Tuning CdSe (wurtzite) to a target mean nearest-neighbour distance by way of the share of Cd replaced by Zn

The question is at which share of Cd replaced by Zn the mean nearest-neighbour distance of CdSe (wurtzite) comes to 2.463 Å, within 0.010 Å. It is settled by PBEsol calculations run in Quantum ESPRESSO 7.5. The settings open to us are limited to 0, 25, 50, 75 and 100 %.

A first calculation at 25 % yields 2.540 Å. Too high. With one point the direction is unknown, so the next run is at 50 %, giving 2.491 Å. Following a straight line through the last two runs, about 64 % should hit the target. At 75 %, the nearest setting available, the result is 2.463 Å. Target reached within the tolerance after three runs, so no further runs are needed.